Searching among crystals of space group Pm for a target formation energy

This part of the report searches 11 crystals of space group Pm for one with a formation energy of -0.170 eV/atom, within 0.030 eV/atom, and the formation energy of each candidate is calculated in turn with LDA in SIESTA. The table below gives the volume per atom for each candidate, taken from earlier calculations.

<table>
<tr><th>candidate</th><th>volume per atom (Å³)</th></tr>
<tr><td>LiCuBrCl</td><td>20.347</td></tr>
<tr><td>Ti3NbSi4</td><td>14.356</td></tr>
<tr><td>Ni2PdPtSi4</td><td>13.024</td></tr>
<tr><td>HfTa2WSi4</td><td>14.927</td></tr>
<tr><td>Si3GeSn2N8</td><td>12.354</td></tr>
<tr><td>Hf3NiSi4</td><td>15.388</td></tr>
<tr><td>Zn5HgTe6</td><td>28.986</td></tr>
<tr><td>Al5Ga2InTe3Se5</td><td>26.822</td></tr>
<tr><td>GeSnSe2S2</td><td>22.033</td></tr>
<tr><td>NiPd2IrSi4</td><td>13.569</td></tr>
<tr><td>InSb3Te6</td><td>30.982</td></tr>
</table>

Previous results for crystals of space group Pm reveal a tendency for a larger volume per atom to accompany a higher formation energy, and the candidates were chosen with this in mind.

Starting with NiPd2IrSi4, the formation energy comes out as -0.620 eV/atom. Because the last result is too low, GeSnSe2S2 was taken next, as its volume per atom of 22.033 Å³ is larger, and the calculation gives -0.328 eV/atom. Drawing a straight line through the last two results, the target would be reached at a volume per atom of about 26.613 Å³, so the nearest remaining candidate, Al5Ga2InTe3Se5 (26.822 Å³), was calculated next and gives -0.506 eV/atom. The value for Al5Ga2InTe3Se5 moved away from the target instead of toward it, so the volume per atom is not the whole story, and further candidates were tried. Because the last result is too low, InSb3Te6 was taken next, as its volume per atom of 30.982 Å³ is larger, and the calculation gives -0.160 eV/atom. This value is sufficiently close to the target, so this crystal is the one the search was aiming for.